Among 11 crystals that contain barium, a crystal with a formation energy of -0.8185 eV/atom, within 0.0900 eV/atom, was sought by calculating the formation energy of one candidate after another with SevenNet-l3i5 in SevenNet. The volume per atom of each candidate is known from earlier calculations and is listed in the following table.

```
candidate    structure  volume per atom (Å³)
BaNi2As2        I4/mmm                20.346
BaSrCuP2        Cmc2_1                27.288
Ba2Bi2Se3O2       C2/m                27.501
Ba2HfTiO6        Fm-3m                13.955
BaTeCNCl        P2_1/m                28.412
Ba2TiNbO6       P4/mmm                13.778
Ba3Sc2O6        I4/mmm                17.318
BaZrPb2O7         Imma                15.075
BaSrYTaO6        F-43m                15.273
BaSrGe2S6        P-6m2                23.463
Ba3Nb2SnO9       P-3m1                16.125
```

Among crystals that contain barium, a larger volume per atom has in earlier results mostly gone with a higher formation energy, which served as a guide in choosing the next candidate. A calculation for Ba3Nb2SnO9, the first candidate, yields -2.5542 eV/atom. Too low a value calls for a larger volume per atom, so BaSrCuP2, with 27.288 Å³, follows and gives -0.8018 eV/atom. Its result meets the target of -0.8185 eV/atom within the tolerance, which identifies it as the crystal sought.